**Screening crystals that contain gallium for a target band gap**

Among 11 crystals that contain gallium, we seek one whose band gap equals 1.7 eV within 0.1 eV, evaluating the candidates one after another with B3PW91 in VASP 6.6.1. All structures had previously been relaxed with r2SCAN, a different method from the one used for the properties.

The candidates and their known mean atomic mass are listed below.

```
candidate	mean atomic mass (u)
GaIn5As6 (P3m1)	91.1
Ga2O3 (C2/m)	37.5
Ga2Te3 (Imm2)	104.4
LiGaO2 (I4_1/amd)	27.2
ZnGaNO (Pmc2_1)	41.3
Ga2S3 (Imm2)	47.1
Ga4SbP3 (P6_3mc)	61.7
GaIn5P6 (P3m1)	69.1
GaIn5N6 (P3m1)	60.7
Ga2CuAgO4 (P-6m2)	46.9
Ga4SbAs3 (P6_3mc)	78.2
```

Among crystals that contain gallium, a higher mean atomic mass has mostly gone with a smaller band gap in earlier results, which helped direct the search.

For the first candidate, GaIn5As6, the calculation gives 0.6 eV. The value falls short of the target, so the next candidate has a lower mean atomic mass. This is GaIn5P6, with 69.1 u, and it gives 1.6 eV. The search ends with GaIn5P6, whose result of 1.6 eV meets the target of 1.7 eV, after two runs.